The task is to find the thickness of a film with (010) faces at which LiInSe2 (Pna2_1) has a band gap of 3.43 eV, to within 0.03 eV. The answer is sought through PBE0@PBE calculations in GPAW. The geometries were taken from an earlier relaxation with PBE. Calculations are available at the following settings only: 4.3, 8.6, 12.8 and 17.1 Å.

At 12.8 Å, the starting point, the result is 3.33 eV. Since the result is too low and its trend with the setting is not yet known, a further run follows at 8.6 Å, with 3.42 eV. That result lies within the tolerance, and the search is complete.